At what biaxial strain in the (0001) plane is the mean nearest-neighbour distance of ZrMoSe4 (P-6m2) 2.644 Å, to within 0.002 Å? We find out with rev-vdW-DF2 calculations in VASP. Runs are possible only at -2, -1, 0, +1 and +2 %.

At 0 %, the first result is 2.625 Å. Because stretching a crystal usually moves its atoms apart, a value that is too low calls for a step toward +2 %. That run yields 2.643 Å. With this result inside the tolerance, the search ends. It takes two runs in all.